Looking through crystals that contain lithium for a given effective electron mass

The question is which of 9 crystals that contain lithium has an effective electron mass of 0.36 mₑ, within 0.01 mₑ. We calculate the effective electron mass with PW91 in FLEUR MaX-R8.1, one candidate at a time. The structures weren't relaxed again. They had been relaxed with PBE before. From earlier calculations, we already know the minimum direct gap of each candidate:

```
candidate             minimum direct gap (eV)
SrLi4S2Br2 (P4/mmm)                      2.67
Li3Bi (P6_3/mmc)                         0.86
SrLi4Te2Br2 (P4/mmm)                     2.38
LiAg3Cl4 (C2/m)                          1.47
Li4PH (I4_1/a)                           1.69
Li2TaNbO6 (P4/m)                         2.41
LiAg3I4 (C2/m)                           1.29
Li4AsH (I4_1/a)                          1.43
LiAgCl2 (Pmn2_1)                         2.38
```

We can lean on what is known for crystals that contain lithium. There, those with a larger minimum direct gap have mostly shown a larger effective electron mass, and this guides the choice.

First we calculate LiAgCl2. The result is 0.44 mₑ.

The value is above the target, so we move to LiAg3Cl4, with its smaller minimum direct gap of 1.47 eV. It gives 0.31 mₑ.

Fitting a straight line through the last two results gives a minimum direct gap near 1.82 eV. We pick Li4PH, at 1.69 eV, the nearest one left, and get 0.35 mₑ.

So this crystal is the match, and the search ends after three runs.